**Locating a desired mean nearest-neighbour distance among crystals that contain lanthanum**

Among 9 crystals that contain lanthanum, one with a mean nearest-neighbour distance of 2.117 Å, within 0.040 Å, was sought by calculating candidates in sequence with the unnamed code and r2SCAN. The mean atomic mass of each candidate is already known and is listed below.

```
candidate            mean atomic mass (u)
LaSn3 (Cu3Au type)                 123.76
NaLaHf2O6 (Fm-3m)                   61.49
CaLaRu2O6 (Fm-3m)                   47.71
LaNbPb2O6 (Pmm2)                    74.22
LaNi2B2C (I4/mmm)                   48.32
La2C (R-3m)                         96.61
La4InSnPb4 (P4/m)                  161.80
LaRh2 (cubic Laves)                114.91
LaFeSi (P4/nmm)                     74.28
```

The choice was guided by earlier results for crystals that contain lanthanum, in which a higher mean atomic mass mostly came with a larger mean nearest-neighbour distance. I began with LaSn3, which gave 3.393 Å. With the result too high, a lower mean atomic mass was called for, and CaLaRu2O6 (47.71 u) came next, giving 2.126 Å. Its value matches the target of 2.117 Å within the tolerance, so this is the crystal I was looking for.